### Target volume per atom among crystals of space group I4/mmm

We want to find, among 12 crystals of space group I4/mmm, one with a volume per atom of 24.87 Å³, give or take 0.70 Å³. Candidates are calculated one after another with PBE in VASP.

The table below gives the mean atomic mass of each candidate, which is already known.

| candidate | mean atomic mass (u) |
|---|---|
| Ti5Si | 44.6 |
| SrMg3O4 | 28.1 |
| Sn2As2Se | 93.2 |
| SnO3 | 41.7 |
| Ga2SnO2 | 58.0 |
| Cu2Os | 105.8 |
| Na2I | 57.6 |
| MgSn2N2 | 57.9 |
| NaAl2O3 | 20.8 |
| Si2Sb2Se | 75.7 |
| Sn2Bi | 148.8 |
| HfB2 | 66.7 |

For crystals of space group I4/mmm, previous results suggest that the volume per atom is usually larger when the mean atomic mass is higher. This steers the search.

The first candidate is Ga2SnO2, and its volume per atom comes out as 16.86 Å³. The result is too low. Choosing a higher mean atomic mass, we take Sn2As2Se, whose mean atomic mass is 93.2 u, and get 25.07 Å³. That matches the target of 24.87 Å³, and the search stops after two runs.